# C (diamond): finding the right pressure for a target lattice parameter a

Take C (diamond). Which pressure gives it a lattice parameter a of 3.5580 Å, to within 0.0010 Å? We'll find out by running PET-OMat-S in UPET. Runs are possible at 0, 2, 4, 6 and 8 GPa. That's the full list.

First run: 0 GPa. Result: 3.5738 Å.

The last value was too high. We know pressure usually shortens the lattice parameters. That tells us the side to search. 4 GPa is next, and it gives 3.5628 Å.

A linear estimate from the last two runs says about 5.7 GPa. Closest available is 6 GPa. It gives 3.5574 Å.

That is close enough to 3.5580 Å. The search is done after three runs.